The task in this entry is to find, among 16 crystals of space group I-4m2, one whose Debye temperature is 154 K within 20 K. Each candidate is calculated separately with PET-OMAD-S in UPET. From earlier calculations, the candidates have the volumes per atom shown here.

| candidate | volume per atom (Å³) |
|---|---|
| TiTaNb2C4 | 10.733 |
| Al2GaAs3 | 22.855 |
| Mg2Zn2CdTe5 | 31.296 |
| Cd2HgSe3 | 28.358 |
| SrCuAuGe2 | 19.507 |
| AlGa2P3 | 20.228 |
| AlGa2As3 | 22.797 |
| AlGa2N3 | 11.080 |
| ZnHg2Te3 | 32.291 |
| BaMgAl3 | 24.457 |
| Ge5Sn | 24.666 |
| LuScP2O8 | 11.001 |
| Ga5AsP4 | 20.600 |
| In2BBi2P | 27.367 |
| NbGeO4 | 12.233 |
| Al2GaSbAs2 | 24.844 |

I choose candidates with the help of earlier results for crystals of space group I-4m2: in these, the volume per atom and the Debye temperature mostly move in opposite directions, so a larger volume per atom points to a lower Debye temperature.

Beginning with AlGa2As3, I get 325 K. To bring the value down I take Mg2Zn2CdTe5, whose volume per atom of 31.296 Å³ is larger. It yields 188 K. Since the result lies above the target, I choose a candidate with a larger volume per atom. It is ZnHg2Te3 (32.291 Å³), and the result is 150 K. This crystal meets the target of 154 K, so the search ends here.